Among 10 crystals that contain cobalt, a crystal is sought whose Debye temperature equals 391.4 K to within 6.0 K. Candidates are calculated one after the other with PET-OMat-S in UPET.

The following table lists the volume per atom of the candidates, taken from earlier calculations.

```
candidate   structure  volume per atom (Å³)
Co3PtSi4           R3                  11.8
CoCu           P4/nmm                  11.3
NbCoSi2          Pmmm                  13.4
Co2Cu2Ag         R-3m                  12.7
Co2Ni4Pt3        C2/m                  12.6
Al2CoNi           R3m                  12.8
Co5NiP3          Amm2                  10.7
Al3CoPtIr        P4mm                  13.4
MnFe2CoNi8       Pmm2                  11.1
CoNiTe2          R-3m                  18.5
```

The choice is guided by earlier results for crystals that contain cobalt, in which those with a larger volume per atom mostly have a lower Debye temperature. For CoNiTe2, the first candidate, the calculated Debye temperature is 190.3 K. With the value too low, NbCoSi2 is chosen next for its smaller volume per atom of 13.4 Å³. Its result is 391.6 K. The search is complete, since this crystal meets the target, 391.4 K.